# Which of the crystals of space group Pm has the band gap we want

Out of 10 crystals of space group Pm, which one has a band gap of 2.90 eV, within 0.07 eV? We calculate band gap one candidate at a time with LDA in GPAW 26.7.0. The table below gives the mean atomic mass for all candidates, known in advance.

```
candidate,mean atomic mass (u)
Si5Ge3,45
PdIr3Si3Ge,105
Mg3Zn2Cd3S8,50
HfSi5N8,31
Zr4As5P3,69
SnH5CI2BrN2,41
Zr4Bi5P3,125
SiPb2N4,71
ZrHfS6,58
Zr4Sb5P3,89
```

For crystals of space group Pm, a higher mean atomic mass has mostly gone with a smaller band gap in earlier results, so that's a useful guide here. The first candidate is SiPb2N4, which gives 0.00 eV. This is too low. A crystal with a lower mean atomic mass is next. This is HfSi5N8, with a mean atomic mass of 31 u. It gives 2.92 eV. This one meets the target of 2.90 eV within the tolerance, which makes it the crystal we were after.